Picking a crystal with a given formation energy from crystals that contain hafnium

The question here is which of 8 crystals that contain hafnium has a formation energy of -0.574 eV/atom, within 0.100 eV/atom. We calculate the formation energy for one candidate at a time with PBEsol in GPAW. We start from the mean nearest-neighbour distance of the candidates, which earlier calculations have already provided.

```
candidate	structure	mean nearest-neighbour distance (Å)
ZrHfAu4	C2/m	2.88
ZrHfSi2	Pmmn	2.71
Hf4Si4TeS3	I4mm	2.60
HfTa2	cubic Laves	2.90
HfGe2SnO8	Cmm2	1.93
BaSrHf2O6	P4/mmm	2.23
MgHfAl2O6	R32	1.91
HfSi2SnO8	Pmmm	1.85
```

Earlier results for crystals that contain hafnium show that those with a larger mean nearest-neighbour distance mostly have a higher formation energy. We use that to pick the next candidate.

The first candidate, HfSi2SnO8, gives -2.536 eV/atom. Since that falls short, we go for a larger mean nearest-neighbour distance. Hf4Si4TeS3, with a mean nearest-neighbour distance of 2.60 Å, gives -1.086 eV/atom. A linear estimate from the last two results points to a mean nearest-neighbour distance of roughly 2.86 Å. The closest remaining candidate is ZrHfAu4, at 2.88 Å, which gives -0.636 eV/atom. The result falls inside the tolerance, so this crystal is the one we were after.